### Biaxial strain in the (001) plane and the minimum direct gap of CuBSe2 (I-42d): locating a target value

We want the minimum direct gap of CuBSe2 (I-42d) to be 1.36 eV, within 0.02 eV. The question is which biaxial strain in the (001) plane gives this. Calculations with WC in FLEUR answer it. The structures used here come from an earlier relaxation with HSE06. A calculation is possible at -4.5, -3, -1.5 and 0 %, but at no other setting.

Start with -1.5 %. The calculation returns 1.47 eV.

The value is above the target. We do not yet know the direction. A second run at 0 % gives 1.36 eV.

That is within the tolerance, and no further run is needed.